For Sr3ZrSn2O9 (Cmmm), the aim is to find the biaxial strain in the (010) plane at which the strain normal to the plane comes to 1.453 % within 0.100 %. Calculations with PET-OMAD-S, carried out in UPET 0.3.1, settle the matter. It should be kept in mind that the available settings are restricted to -2, -1, +1 and +2 %, and no calculation can be performed between or beyond them.

The search opens with a run at -1 %, which gives 0.725 %. It is known that a crystal that is stretched in a plane usually gets thinner across it. With the current value too low, this fixes the side on which the search must continue, and the run with -2 % returned 1.471 %. This meets the target 1.453 % within the tolerance, which concludes the search after two runs. If one interpolates between the runs, the value of exactly 1.453 % corresponds to about -1.98 %.